To find where the band gap of Ga3AlN4 (Pm) comes to 2.29 eV, within 0.01 eV, we vary the biaxial strain in the (001) plane and calculate each setting with PBE in VASP. We can compute the crystal only at -3, -2, -1 and 0 %.

A first calculation at 0 % yields 2.22 eV.

No setting lies past the first one, and that first run gives a value that is too low. The search therefore turns to the remaining side and tries -1 %, which produces 2.29 eV. That is within the tolerance, so the search stops here.